Which of these 16 crystals of three elements has a density of 2.833 g/cm³, within 0.200 g/cm³? We find out by calculating density for one candidate after another with LDA in CP2K 2026.2.

The table below gives the mean atomic mass for all candidates, known in advance.

| candidate | mean atomic mass (u) |
|---|---|
| GaInAs2 (R3m) | 84 |
| TiNiSi4 (Amm2) | 36 |
| CoSbO3 (P4mm) | 46 |
| Cd3HgS4 (P-43m) | 83 |
| Ga4InN5 (Imm2) | 46 |
| AlGa2N3 (Cm) | 35 |
| Ca4P2O (I4/mmm) | 34 |
| Sn2TeSe (P4mm) | 111 |
| Zn2Cd5S7 (R3m) | 66 |
| Ca2SbCl (P3m1) | 59 |
| InCuI4 (P-3m1) | 114 |
| MoSeS (P-3m1) | 69 |
| SiGe5Sn2 (R3m) | 79 |
| TiPbTe3 (R3m) | 128 |
| Fe3NiAs4 (Pm) | 66 |
| MgHg3Te4 (P-43m) | 142 |

Here's a helpful pattern: among crystals of three elements, the mean atomic mass and the density tend to rise together. A higher mean atomic mass mostly means a higher density.

First up is TiPbTe3: 7.435 g/cm³.

Too high. Next is Ca4P2O, whose mean atomic mass is lower at 34 u, and it gives 2.728 g/cm³.

That matches the target of 2.833 g/cm³ within the tolerance, so this crystal is the one we wanted.